# Target effective electron mass within a group of crystals that contain gallium

This entry searches 9 crystals that contain gallium for one with an effective electron mass of 0.236 mₑ, within 0.010 mₑ. Candidates are calculated one by one with LDA in GPAW 26.7.0.

From earlier calculations, the candidates have the following values of band gap.

```
candidate           band gap (eV)
Al3GaSb2As2 (Cmm2)          0.435
AlGaInAs3 (Cm)              0.564
AlGaBAs3 (P3m1)             0.324
Al2GaBAs4 (P-42m)           0.544
Ga2S3 (R-3c)                0.557
AlGaIn2O6 (P-6m2)           1.915
Al3GaTe2Se2 (P3m1)          0.628
AlGaO3 (R32)                4.128
AlGa3O6 (R3)                3.391
```

Trend for crystals that contain gallium: larger band gap, mostly larger effective electron mass. Used to guide the search. Starting with Al3GaSb2As2 gives an effective electron mass of 0.124 mₑ. The result is below the target. Al3GaTe2Se2 has a larger band gap (0.628 eV) and is tried next. It gives 0.450 mₑ. The result is above the target. Al2GaBAs4 has a smaller band gap (0.544 eV) and is tried next. It gives 0.230 mₑ. This is the crystal searched for. The search ends.